Search among crystals that contain boron for a crystal with a specified band gap

From 10 crystals that contain boron, a crystal with a band gap of 0.827 eV, within 0.200 eV, was sought. Each candidate was calculated individually with PBE+D4 in VASP.

The table below gives the mean nearest-neighbour distance for each candidate, as obtained in previous calculations.

| candidate | structure | mean nearest-neighbour distance (Å) |
|---|---|---|
| BAs | zinc blende | 2.06 |
| AlBP2 | P-3m1 | 2.11 |
| BN | zinc blende | 1.56 |
| BN | wurtzite | 1.56 |
| AlBN2 | P3m1 | 1.65 |
| AlBN2 | P-3m1 | 1.66 |
| GaBAs2 | P-4m2 | 2.21 |
| LiHgB2C2 | P-3m1 | 1.91 |
| AlBAs2 | P-3m1 | 2.17 |
| Ga3BAs4 | P-43m | 2.26 |

The choice was guided by earlier results for crystals that contain boron, in which a larger mean nearest-neighbour distance mostly went with a smaller band gap.

The first candidate was BN (zinc blende), for which the band gap came out as 4.466 eV. The next candidate, BAs, was chosen for its larger mean nearest-neighbour distance of 2.06 Å, because the previous value was too high. It gave 1.169 eV. A linear estimate from the two most recent results put the target near a mean nearest-neighbour distance of 2.11 Å. The closest remaining candidate was AlBP2, with 2.11 Å, which yielded 0.000 eV. No further candidate was calculated. Taken together, the results and the search rule indicated mean nearest-neighbour distance between 2.06 Å and 2.11 Å for the wanted crystal, yet no untried candidate had a value there. Of all the results, that of BAs came closest, with 1.169 eV.